## Adjustment of biaxial strain in the (010) plane to obtain a prescribed mean nearest-neighbour distance for VW2MoSi8 (P2/m)

The target is a mean nearest-neighbour distance of 2.5387 Å for VW2MoSi8 (P2/m), with an accepted deviation of 0.0040 Å. The required biaxial strain in the (010) plane is found from a series of PBE calculations in GPAW. Calculations can be performed only at -2, -1, 0, +1 and +2 %.

A first calculation at +2 % yields 2.6097 Å. Because stretching a crystal usually moves its atoms apart and the current value is too high, 0 % is chosen for the next run. It yields 2.5865 Å.

The direction of the last step was correct, but its size was too small. A further step to -1 % gives 2.5629 Å. A straight line through the last two runs reaches the target at about -2.0 %. The nearest available setting, -2 %, is used next and gives 2.5374 Å. The search is complete after four runs: the setting -2 % gives 2.5374 Å, which meets the target of 2.5387 Å.

For reference, all runs are tabulated below in order of execution.

```
strain (%)  mean nearest-neighbour distance (Å)
2                                        2.6097
0                                        2.5865
-1                                       2.5629
-2                                       2.5374
```